## Tuning the volume per atom of InAs (zinc blende) by share of In replaced by Al

The task is to find the share of In replaced by Al that brings the volume per atom of InAs (zinc blende) to 26.884 Å³ within 0.300 Å³. To this end, calculations were performed with PBEsol in Quantum ESPRESSO. Only the settings 0, 25, 50, 75 and 100 % are open to calculation in the present work.

The initial run was made at 0 % and produced 28.210 Å³.

The first run used the setting at one end of the range, and its value came out too high. That leaves only the settings on one side, so 50 % is tried next. It gives 25.366 Å³.

A straight line through the last two runs reaches the target at about 23 %. The nearest available setting is 25 %, which gave 26.725 Å³.

The result is within the tolerance, so no further runs are required.